The task is to find, among 14 sheets that contain molybdenum, one whose energy above the bulk is 0.72 J/m² to within 0.01 J/m². Each candidate is calculated in turn with PBE+D3(BJ) in VASP 6.6.1.

From earlier calculations we already know the mean nearest-neighbour distance of every candidate. These values are collected in the following table.

| candidate | form | mean nearest-neighbour distance (Å) |
|---|---|---|
| Mo2SeS3 | single layer | 2.4206 |
| NbMoSeS3 | 2 layers | 2.4380 |
| TiMo3Te8 | 2 layers | 2.7303 |
| MoAsF | single layer | 2.3171 |
| Ta2Mo2O11 | single layer | 1.8142 |
| TaMoAs2I2 | single layer | 2.6378 |
| V2Mo2Te5Se3 | 2 layers | 2.6175 |
| TiPdMoSe6 | single layer | 2.5122 |
| CdMoTeO6 | single layer | 1.8765 |
| WMoTe3S | single layer | 2.5646 |
| V2WMoO10 | single layer | 1.7283 |
| W2MoS6 | 2 layers | 2.4042 |
| WMo3S8 | single layer | 2.4026 |
| WMoSe4 | 4 layers | 2.5320 |

We can be guided by a trend seen before in sheets that contain molybdenum: those with a larger mean nearest-neighbour distance mostly have a higher energy above the bulk. Starting with TaMoAs2I2, we find an energy above the bulk of 0.90 J/m². Since the value is too high, we look for a smaller mean nearest-neighbour distance. MoAsF, at 2.3171 Å, gives 0.43 J/m². Drawing a straight line through the last two points, we expect the target near a mean nearest-neighbour distance of 2.5150 Å. The closest remaining candidate is TiPdMoSe6, at 2.5122 Å, which yields 0.58 J/m². Too low. We therefore choose V2Mo2Te5Se3, whose mean nearest-neighbour distance is larger (2.6175 Å), and find 0.72 J/m². The result fits the target of 0.72 J/m², so this is the crystal we wanted. In all, the search took four runs.